Which of 10 crystals that contain phosphorus has a minimum direct gap of 4.996 eV, within 0.100 eV? Runs with PBE0@PBE in GPAW 26.7.0 test one candidate at a time. Before these calculations, the structures had been relaxed with LDA.

The table gives the known mean atomic mass of each candidate.

\begin{tabular}{lr}
\hline
candidate & mean atomic mass (u) \\
\hline
BP (zinc blende) & 20.9 \\
Al2GaInP4 (Pm) & 45.3 \\
GaIn2P3 (Cm) & 65.4 \\
InP (zinc blende) & 72.9 \\
AlPO4 (P3\_121) & 20.3 \\
GaP (zinc blende) & 50.3 \\
AlP (zinc blende) & 29.0 \\
In3AsP2 (P6\_3mc) & 80.2 \\
GaP (wurtzite) & 50.3 \\
K3P (P6\_3/mmc) & 37.1 \\
\hline
\end{tabular}

Earlier results for crystals that contain phosphorus show a trend. Those with a higher mean atomic mass mostly have a smaller minimum direct gap. This guides the choice of candidates.

First candidate: K3P. Its minimum direct gap comes out at 1.792 eV.

Too low. So the next candidate has a lower mean atomic mass. This is AlPO4, at 20.3 u. Result: 8.695 eV.

A linear estimate places the target near a mean atomic mass of 29.3 u. The next candidate is AlP (29.0 u), the closest of those remaining, with a result of 4.959 eV.

It meets the target of 4.996 eV within the tolerance. The search stops after three runs.